At which strain along [110] under uniaxial stress does the transverse strain of Si (diamond) come to -0.297 %, within 0.050 %? I used LDA calculations in GPAW 26.7.0 to find out. My runs can be set up at -2.4, -1.2, +1.2 and +2.4 % and nowhere else.

I started at -2.4 %, which gives 0.525 %.
The current value is too high. From physics, a crystal that is stretched in one direction usually shrinks across it. The next setting is therefore -1.2 %, and there the value is 0.265 %.
A straight line through the two latest runs points to about +1.4 %. The nearest available setting is +1.2 %, where I obtained -0.267 %.
This is within the tolerance, so I ended the search here.